Goal: pick, from 12 crystals of space group Amm2, a crystal with a band gap of 1.71 eV within 0.10 eV. The band gap comes from rSCAN runs in VASP, one candidate at a time.

Earlier calculations give the formation energy of each candidate, as listed below.

| candidate | formation energy (eV/atom) |
|---|---|
| Hf2SnPb3O9 | −2.458 |
| Mg2ZnCdSeS3 | −1.201 |
| In4As3P | −0.376 |
| Mg2Cd2SeS3 | −1.190 |
| AlIn3O4 | −1.857 |
| YSc3In2N6 | −1.367 |
| NaLaTi2S6 | −1.608 |
| Zr2SnPb3O9 | −2.392 |
| Cd2TeSe | −0.488 |
| BaSrHf2O6 | −3.745 |
| Al4As3P | −0.668 |
| Mg2Zn2SeS3 | −1.259 |

The choice draws on earlier results for crystals of space group Amm2: where the formation energy is higher, the band gap is mostly smaller.

First, Mg2ZnCdSeS3 yields 2.10 eV. Too high. The next choice is Al4As3P, with a higher formation energy of −0.668 eV/atom, and it returns 1.63 eV. This crystal fits the target of 1.71 eV, and the search stops here.